Calculations with r2SCAN+D3(BJ) in the unnamed code are used to find out which pressure brings the band gap of H2C11OF4 (P-1) to 1.725 eV, to within 0.030 eV. No settings other than 0, 2, 4 and 6 GPa can be used in the calculations.

At 6 GPa, the first calculation gives 1.417 eV. Since the first result was too low and it came from the setting at the very end of the range, the search had to move in the only direction left. This led to 2 GPa, which gave 1.712 eV. With this value inside the tolerance, the search is finished.